Targeting a specified density in GeSnSb4Se8 (Cm) through control of biaxial strain in the (010) plane

The aim is to find the biaxial strain in the (010) plane at which the density of GeSnSb4Se8 (Cm) reaches 6.091 g/cm³, within 0.030 g/cm³. This is determined by a series of PBEsol calculations in GPAW. Calculations are available only at the following settings: -3, -1.5, 0, +1.5 and +3 %.

The search begins at 0 %, where the result is 5.785 g/cm³. So far the value is too low. It is known that stretching a crystal usually lowers its density. The search therefore moves to -3 %, and the result is 6.107 g/cm³. This agrees with the target of 6.091 g/cm³ within the tolerance, and the search ends after two runs. Interpolated between the runs, the setting that gives exactly 6.091 g/cm³ lies near -2.85 %.